I look for the strain along the line at right angles to a shortest lattice vector under uniaxial stress at which the electron affinity of MoTe2 (single layer) comes to 3.494 eV, within 0.010 eV, using HSE06@PBE in GPAW. The geometries used here had been relaxed with LDA in advance. My calculations cover 0, +1.5, +3 and +4.5 % and nothing else.

Starting at +3 %, I get 3.405 eV.

Too low so far. Since a single run does not fix the direction, I run at +1.5 % as well and get 3.310 eV.

Drawing a straight line through the last two results, I expect the target at about +4.4 %. At +4.5 %, the nearest setting, I get 3.499 eV.

This result is within the tolerance, which ends the search after three runs.

All runs mentioned so far are summarized below, in the order they were done.

```
strain (%)	electron affinity (eV)
3	3.405
1.5	3.310
4.5	3.499
```